Search over share of S replaced by Se for a target formation energy of GaIn3S6 (R3)

The aim is a formation energy of -0.50 eV/atom for GaIn3S6 (R3), within 0.01 eV/atom, and the share of S replaced by Se needed for it is determined by calculation (PBE, VASP). The runs are limited to 0, 33.3, 50, 83.3 and 100 %, and no other settings can be calculated.

A first run was made at 100 %, giving -0.44 eV/atom. The first run was made at an end of the available range, and the value obtained was too high. Only settings on one side therefore remain, and 50 % is used next. A value of -0.46 eV/atom is obtained. The next run was made further along, at 33.3 %, because the last step had not gone far enough. It gave -0.47 eV/atom. The direction of the last step was correct, but it did not go far enough. At 0 %, further on, -0.50 eV/atom was obtained. The result lies within the tolerance of the target, and no further runs are made. In total, four runs were required.